This search looks for the shear strain ε_xy at which the energy above the undeformed crystal of KMgF3 (cubic perovskite) equals 2.0 meV/atom within 0.1 meV/atom. Each run is a PBEsol calculation in the unnamed plane-wave code. Calculations can be run at +0.33, +0.67, +1, +1.33, +1.67 and +2 %, but not at values in between or beyond these.

The first run, at +0.33 %, gives 0.1 meV/atom. At this point the result was too low. It is known that the energy rises as the crystal is deformed further, so the next run used +1 % and gave 0.7 meV/atom. Still short of the target, I go further in the same direction, to +1.33 %, which gives 1.3 meV/atom. The change helped but not enough. Going on to +2 %, I get 2.9 meV/atom. Since the target falls between the values at +1.33 % and +2 %, I try +1.67 % next and get 2.0 meV/atom. With that, the target is met and no further runs are needed.